We require the share of S replaced by Te that brings the density of Mg2SeS (R-3m) to 3.8 g/cm³ (tolerance 0.1 g/cm³). Runs were made with the unnamed plane-wave code at the PBEsol level. For this study, calculations are possible at 0, 25, 50, 75 and 100 % and at no other setting.

At 100 % the result is 4.6 g/cm³. Because the first setting was at the edge of the range and its value was too high, the remaining settings all lie in one direction. 50 % follows and returns 4.1 g/cm³. A straight line through the last two runs suggests 20 %. The nearest setting that can be used is 25 %, giving 3.8 g/cm³. That lies within tolerance, and no further runs are needed.